## Search over biaxial strain in its plane for a chosen film height of Ge2CO2 (single layer)

This search determined the biaxial strain in its plane at which the film height of Ge2CO2 (single layer) equalled 4.36 Å within 0.01 Å, using PBE+D3 in CP2K. At no setting other than -3, -1.5, 0, +1.5 and +3 % was a run possible.

Starting at 0 %, the calculation returned 4.22 Å. The value lay below the target. Since a single run gave no direction, a second was made at -3 %, giving 4.35 Å. With this value inside the tolerance, the search was complete after two runs.